Using PBEsol in GPAW, we search 9 films with (10-10) faces for one with an electron affinity of 3.39 eV, allowing a deviation of 0.05 eV. Candidates are calculated one at a time. Before these calculations, the structures had been relaxed with another method, PBE.

Earlier calculations give the band gap for every candidate, as shown in the following table.

```
candidate	crystal structure	film	band gap (eV)
InN(10-10)	wurtzite	6.2 Å	0.75
CdTe(10-10)	wurtzite	12.1 Å	1.20
CdSe(10-10)	wurtzite	15.2 Å	0.93
Zn4S3O(10-10)	–	13 Å, O at the surface	1.52
Sc2GaN3(10-10)	P-3m1	5.5 Å	2.01
ScAl2Ga3N6(10-10)	P31m	14.6 Å	2.24
InP(10-10)	wurtzite	14.6 Å	0.85
SiC(10-10)	P6_3mc	10.7 Å, H-capped	2.45
Cd3Te2S(10-10)	–	12 Å, S at the surface	0.95
```

Among films with (10-10) faces, earlier results suggest that the electron affinity is mostly smaller when the band gap is larger. The search makes use of this trend. We begin with SiC(10-10). Its electron affinity comes out as 2.52 eV. That is too low. Moving to a smaller band gap, we take Zn4S3O(10-10), whose band gap is 1.52 eV. Its result is 4.15 eV. From a linear estimate, a band gap of about 1.95 eV should hit the target. Of the remaining crystals, Sc2GaN3(10-10) is closest at 2.01 eV, and its result is 3.41 eV. The search ends here, as this crystal matches what we were looking for.